Using VASP with r2SCAN, we search for the strain along [111] under uniaxial stress giving CdS (zinc blende) a mean nearest-neighbour distance of 2.5433 Å, within 0.0006 Å. The available settings are -1.5, -0.75, 0, +0.75 and +1.5 %, and runs are limited to these.

At 0 %, the first result is 2.5476 Å.

Next comes -0.75 %, chosen because stretching a crystal usually moves its atoms apart and the value so far is too high. This run gives 2.5437 Å.

This lies within the tolerance of the target, so the search ends after two runs.